Among 11 crystals that contain tin, I looked for one with a minimum direct gap of 4.24 eV within 0.20 eV, calculating the minimum direct gap with HSE06 in the unnamed plane-wave code for one candidate at a time. The structures used here had been relaxed with PBEsol in advance.

The following table lists the mean atomic mass, already known for every candidate.

| candidate | mean atomic mass (u) |
|---|---|
| GeSn2N4 (P2_1/m) | 52.30 |
| Sr4TiSnO8 (C2/m) | 46.07 |
| SnO2 (Pbcn) | 50.24 |
| SnPb3Te2Se2 (R3m) | 144.18 |
| Ba2TiSnO6 (Pmm2) | 53.72 |
| SnO2 (P6_222) | 50.24 |
| Si3SnO8 (Immm) | 27.58 |
| Zr2AuIrSn2 (R3m) | 134.84 |
| MgZnSn2O6 (R3) | 42.31 |
| Sn2CN4 (Pm) | 43.64 |
| GeSnO4 (Cmmm) | 42.56 |

Among crystals that contain tin, a higher mean atomic mass has in earlier calculations mostly gone together with a smaller minimum direct gap, and I relied on this to choose the next candidate.

The search opened with Zr2AuIrSn2, which yielded 1.94 eV. The result lies below the target, which calls for a lower mean atomic mass. I took Ba2TiSnO6, at 53.72 u, and its calculation gave 4.19 eV. With this result inside the tolerance, I identified this crystal as the one sought.